# Selection by mean nearest-neighbour distance among crystals that contain silver

This section searches 14 crystals that contain silver for one whose mean nearest-neighbour distance is 2.47 Å, within 0.02 Å. Each candidate is calculated separately with optB86b-vdW in VASP.

Known values of the mean atomic mass for all candidates are given in the table.

| candidate | mean atomic mass (u) |
|---|---|
| Zn2AlAgSe4 (I-42m) | 72.69 |
| TaAg2Pt2 (Cm) | 157.37 |
| AgAu5 (R32) | 182.12 |
| AgPt (P4/mmm) | 151.48 |
| Ag3Sb (P-3m1) | 111.34 |
| AgIrW2 (Pmm2) | 166.94 |
| InCoAgPd (P3m1) | 97.01 |
| Al5Ag (C2/m) | 40.46 |
| AgAu3 (I4/mmm) | 174.69 |
| Ag3Sn (P-3m1) | 110.58 |
| Ag3As (Pmm2) | 99.63 |
| AgWO3 (cubic perovskite) | 67.94 |
| AgF (rock salt) | 63.43 |
| InNiAgPd (P3m1) | 96.95 |

Earlier results for crystals that contain silver show that a higher mean atomic mass mostly goes with a larger mean nearest-neighbour distance. This tendency guided the choice of candidates.

AgPt is calculated first and gives 2.77 Å.

The value exceeds the target. The next candidate therefore has a lower mean atomic mass: InNiAgPd, at 96.95 u, which gives 2.67 Å.

This result is too high, so a crystal with a lower mean atomic mass is taken next: AgF, with 63.43 u. It gives 2.46 Å.

Its value lies within the tolerance, and it is thus the crystal sought.